To find which of 12 crystals with the zinc-blende structure has a minimum direct gap of 0.954 eV within 0.100 eV, I calculated the minimum direct gap for one candidate at a time with HSE06 in VASP 6.6.1. Before these calculations, the structures had been relaxed with a different method, PBEsol. The mean atomic mass of each candidate, known in advance, is listed here.

| candidate | mean atomic mass (u) |
|---|---|
| MgS | 28 |
| HfC | 95 |
| SnC | 65 |
| CuBr | 72 |
| ZnSe | 72 |
| AlP | 29 |
| ScN | 29 |
| ZrC | 52 |
| CuI | 95 |
| BeSe | 44 |
| CdO | 64 |
| InP | 73 |

Looking at earlier results for crystals with the zinc-blende structure, the ones with a higher mean atomic mass mostly show a smaller minimum direct gap, so the mean atomic mass serves as a guide in the choice.

1. The first candidate is CuBr, and its minimum direct gap comes out at 2.220 eV.
2. The result is above the target, so I moved to a crystal with a higher mean atomic mass, namely HfC (95 u). That gives 0.973 eV.

So this crystal is the one, found after two runs.